### A search among crystals that contain tantalum for a chosen mean nearest-neighbour distance

Calculations with r2SCAN in GPAW were made, one candidate at a time, to find which of 8 crystals that contain tantalum reached a mean nearest-neighbour distance of 2.7580 Å, within 0.0200 Å. Each candidate's mean atomic mass was available in advance and is shown in the table below.

```
candidate,structure,mean atomic mass (u)
TaMo2N3,P-3m1,69
HfTa2NbV2C4,Pm,78
TaNbCN,P3m1,75
TaGa,Cmmm,125
TiTa2NbSi8,Pmm2,61
Ta3NbN4,C2,86
TiTa,Pmmn,114
TaTe4,P4/mcc,138
```

In selecting candidates, I relied on the trend found earlier for crystals that contain tantalum: those with a higher mean atomic mass mostly showed a larger mean nearest-neighbour distance.

For the first candidate, HfTa2NbV2C4, the calculation gave a mean nearest-neighbour distance of 2.1396 Å. The result was too low. A candidate with a higher mean atomic mass was therefore chosen, TaTe4 at 138 u, and it gave 2.8873 Å. A straight line through the last two results gave about 128 u for the mean atomic mass at the target. The candidate left closest to this was TaGa, at 125 u, and it gave 2.7630 Å. It was thus the crystal the search had aimed at, and no further candidates were examined.